# Finding the share of Ti replaced by Sc that gives TiN (rock salt) a chosen lattice parameter a

Which share of Ti replaced by Sc gives TiN (rock salt) a lattice parameter a of 4.308 Å, within 0.010 Å? We answer this with SevenNet-0 calculations in SevenNet. Here the calculation accepts only a few settings, namely 0, 25, 50, 75 and 100 %.

We start with 0 % and obtain 4.253 Å.

Our first choice is the setting at one end of the range, and the result is too low. Only one side is left to search. We continue with 25 %, which gives 4.311 Å. With this value inside the tolerance, the search is complete after two runs.